We determine the strain along [001] under uniaxial stress at which the volume per atom of Pb3SeS2 (I4/mmm) reaches 26.871 Å³ within 0.020 Å³, using PET-OMAD-S calculations in UPET. The accessible settings are limited to 0, +0.5, +1 and +1.5 %.

We start at 0 % and obtain 26.645 Å³. Physical reasoning sets the next step: stretching a crystal usually gives it more volume. As the value is too low, the search continues at +0.5 % and obtains 26.756 Å³.

From a straight line through the two latest results, the target lies near +1.02 %. We use +1 %, the closest setting, and obtain 26.868 Å³. This value is within the tolerance, and the search stops here after three runs.